Suppose we want a crystal with an effective electron mass of 0.188 mₑ, give or take 0.010 mₑ, among 13 crystals that contain magnesium. We calculate the effective electron mass of the candidates one by one with PBEsol, using Quantum ESPRESSO.

We begin with what earlier calculations tell us: the band gap of every candidate, shown in the table below.

\begin{tabular}{lrr}
\hline
candidate & structure & band gap (eV) \\
\hline
MgAlGaO4 & Imma & 3.9 \\
Mg2SnO4 & spinel & 2.0 \\
Mg6TeSe2S3 & Cm & 1.9 \\
MgZnCdO3 & P1 & 1.0 \\
Mg2TeSe & Cm & 2.0 \\
CaMg2N2 & P-3m1 & 2.1 \\
Mg4AsNCl2 & I-4m2 & 1.2 \\
Mg3SeS2 & P-6m2 & 1.9 \\
MgCu2SiSe3S & Cm & 1.0 \\
MgGeN2 & Pna2\_1 & 2.8 \\
Mg3ZnSiSnO8 & R3m & 2.3 \\
Mg4Cd3O7 & Imm2 & 1.2 \\
Ba3MgNb2O9 & P-3m1 & 2.8 \\
\hline
\end{tabular}

A useful guide here comes from earlier results for crystals that contain magnesium. In these, a larger band gap is mostly found together with a larger effective electron mass, and we chose candidates accordingly.

We begin the search with MgGeN2 and obtain an effective electron mass of 0.245 mₑ. That lies above the target, so we move to CaMg2N2, which has a smaller band gap of 2.1 eV. The calculation gives 0.218 mₑ. That is too high. The next candidate should have a smaller band gap, so we choose Mg6TeSe2S3, with 1.9 eV, and obtain 0.220 mₑ. The result for Mg6TeSe2S3 does not fit the rule of thumb, since it lies further from the target than before. More than the band gap must play a part, so we keep searching. Since we are above the target, we look for a smaller band gap. For Mg4Cd3O7 it is 1.2 eV, and the result is 0.241 mₑ. With Mg4Cd3O7, the value went the wrong way, contrary to what the rule of thumb suggests. Evidently the band gap alone does not decide the outcome. We carry on. We need to bring the value down, so the next crystal should have a smaller band gap. We pick MgZnCdO3 (1.0 eV) and get 0.191 mₑ. With this result the crystal meets the requirement, and the search stops.